The question is which of 11 crystals of space group C2/m has a minimum optical phonon frequency of 35.70 cm⁻¹, to within 4.00 cm⁻¹. The minimum optical phonon frequency is calculated for one candidate at a time with VASP at the PBEsol level. The following table lists the known mean atomic mass of all candidates.

```json
[
  {"candidate": "AlWSe4", "mean atomic mass (u)": 87.8},
  {"candidate": "SiGe2", "mean atomic mass (u)": 57.8},
  {"candidate": "MgGeO3", "mean atomic mass (u)": 29.0},
  {"candidate": "Sc4GaN5", "mean atomic mass (u)": 32.0},
  {"candidate": "InSb", "mean atomic mass (u)": 118.3},
  {"candidate": "SrLaPd4As4", "mean atomic mass (u)": 95.2},
  {"candidate": "AlInCu2O4", "mean atomic mass (u)": 41.6},
  {"candidate": "Na2HfZnO4", "mean atomic mass (u)": 44.2},
  {"candidate": "Sc4InN5", "mean atomic mass (u)": 36.5},
  {"candidate": "Sc4AlN5", "mean atomic mass (u)": 27.7},
  {"candidate": "NbAs2", "mean atomic mass (u)": 80.9}
]
```

Which candidate to try is decided with reference to crystals of space group C2/m, for which earlier work shows that a higher mean atomic mass is mostly accompanied by a lower minimum optical phonon frequency.

The first candidate is Sc4GaN5, whose minimum optical phonon frequency comes out at 116.57 cm⁻¹. The next candidate, NbAs2, has a higher mean atomic mass, namely 80.9 u, since the last result was too high. Its value is 131.60 cm⁻¹. With NbAs2, the value has moved in the wrong direction, so factors other than the mean atomic mass must play a part. The search goes on. As the result exceeds the target, the next candidate should have a higher mean atomic mass. InSb, with 118.3 u, yields 13.68 cm⁻¹. The next candidate, SrLaPd4As4, has a lower mean atomic mass, namely 95.2 u, since the last result was too low. Its value is 35.36 cm⁻¹. This is the crystal that was looked for, and no further candidates need be examined.